Among 14 films that contain indium, the search looks for an ionisation energy of 5.33 eV, within 0.03 eV. Each candidate receives its own calculation with r2SCAN in VASP. For each candidate, the mean nearest-neighbour distance is already known from earlier calculations:

| candidate | crystal structure | film | mean nearest-neighbour distance (Å) |
|---|---|---|---|
| GaInAs2(100) | Pmn2_1 | 8.3 Å | 2.479 |
| LiInO2(110) | I4_1/amd | 9.2 Å | 1.998 |
| In2AsN(100) | Pmn2_1 | 3.9 Å | 2.185 |
| Ga3InAs2P2(010) | Cm | 4.0 Å | 2.349 |
| GaIn4As5(100) | I-4 | 19.0 Å | 2.581 |
| AlInO3(11-20) | R3m | 8.1 Å | 1.886 |
| Al2In2BP5(010) | Cm | 5.8 Å | 2.220 |
| Sc5InN6(100) | C2/m | 6.8 Å | 2.224 |
| Ga2In3Sb2As3(11-20) | R3m | 6.5 Å | 2.586 |
| AlIn2As2P(010) | Imm2 | 12.5 Å | 2.491 |
| AlIn2As3(100) | I-4m2 | 6.3 Å | 2.549 |
| In5Sb3As2(11-20) | R3m | 6.7 Å | 2.734 |
| AlInSbP(11-20) | R3m | 8.6 Å | 2.467 |
| InSb(11-20) | wurtzite | 9.2 Å | 2.816 |

Among films that contain indium, a larger mean nearest-neighbour distance mostly goes with a lower ionisation energy, according to earlier results. The search uses this to choose candidates.

The first result, for Al2In2BP5(010), is 5.51 eV. The result exceeds the target. The search moves to a larger mean nearest-neighbour distance and takes Ga3InAs2P2(010) (2.349 Å), which gives 5.59 eV. The result for Ga3InAs2P2(010) moves away from the target, against the rule of thumb, so the mean nearest-neighbour distance does not settle the matter alone. Since the value lies above the target, the search picks AlInSbP(11-20), whose mean nearest-neighbour distance of 2.467 Å is larger. It gives 5.31 eV. With this match, the search concludes after three runs.